# Finding the biaxial strain in the (010) plane at which AuSn4 (Ccce) reaches a target mean nearest-neighbour distance

For AuSn4 (Ccce), the biaxial strain in the (010) plane is sought at which the mean nearest-neighbour distance comes to 2.8884 Å, with a tolerance of 0.0008 Å. Each run is a PET-MAD-S 1.6 calculation in UPET. Calculations are available only at -0.75, 0, +0.75 and +1.5 %.

At 0 %, the starting point, the value is 2.8833 Å.

So far the value is too low. It is known that stretching a crystal usually moves its atoms apart. The next run accordingly used +0.75 % and obtained 2.8887 Å.

With this result inside the tolerance, the search is complete.

The runs, interpolated, suggest that exactly 2.8884 Å corresponds to about +0.708 %.